From a set of 14 crystals that contain aluminium, a crystal with a band gap of 2.905 eV, within 0.100 eV, is to be found. For this, PBE calculations in CP2K 2026.2 are carried out on one candidate after another. The geometries were not optimized with the present method. They had been relaxed with r2SCAN in advance.

The candidates are listed below together with their mean atomic mass, which is known in advance.

```
candidate       structure  mean atomic mass (u)
Li3Al2GaO6           C2/m                 20.04
Al3Ge2             P4/mbm                 45.24
LaScAl2O6           I-42m                 33.38
BaMg3Nb2Al2O12       I4mm                 32.10
LuScAl2O6           I-42m                 36.99
NaMgAlS3             C2/c                 28.41
AlGaIn2S6           P-6m2                 51.87
Sc4AlGaN6            C2/m                 30.05
AlIn2As3            I-4m2                 80.23
YAl4InN6               Cm                 32.97
ZnAl                Fd-3m                 46.18
TaNbAl2O8            Pnc2                 37.98
Al4GaAs5               Cm                 55.23
Al2Ga2InAs5            Cm                 68.28
```

Earlier results show a trend for crystals that contain aluminium: those with a higher mean atomic mass mostly have a smaller band gap. Candidates are chosen with this in mind.

For AlIn2As3, the first candidate, the result is 0.281 eV. As the value is too low, a candidate with a lower mean atomic mass is selected, namely AlGaIn2S6, with 51.87 u. Its result is 0.253 eV. The result for AlGaIn2S6 departs from the expected trend and lies further from the target. This indicates that the mean atomic mass alone does not govern the outcome. The search proceeds nonetheless. Because the result lies below the target, the choice falls on a crystal with a lower mean atomic mass, namely Li3Al2GaO6 (20.04 u). The calculated value is 5.289 eV. From the last two results, a straight line gives a mean atomic mass of about 35.11 u as the estimate for the target. The candidate closest to it among those remaining is LaScAl2O6 (33.38 u), for which the calculation gives 2.999 eV. The result matches the target of 2.905 eV within the tolerance, so this crystal is the one sought, found after four runs.